Finding the share of In replaced by Ga that gives ScIn3O6 (R3) a chosen longitudinal speed of sound

Which share of In replaced by Ga gives ScIn3O6 (R3) a longitudinal speed of sound of 6.285 km/s, within 0.060 km/s? We answer this with SevenNet-l3i5 calculations in SevenNet. Runs are available at 0, 33.3, 66.7 and 100 % and at no other setting, so the answer must be one of these.

Our first setting is 100 %. It gives 7.129 km/s. Our first choice is the setting at one end of the range, and the result is too high. Only one side is left to search. We continue with 66.7 %, which gives 6.526 km/s.

We are moving toward the target, but too slowly. A run further on, at 0 %, gives 6.171 km/s. We fit a straight line to the last two runs and read off about 21 %. The run at 33.3 %, nearest to that, gives 6.482 km/s. No available setting meets the tolerance. The target of 6.285 km/s falls between 0 % and 33.3 %, of which 0 % comes closer with 6.171 km/s. Interpolating linearly between them, we expect the target at roughly 12 %.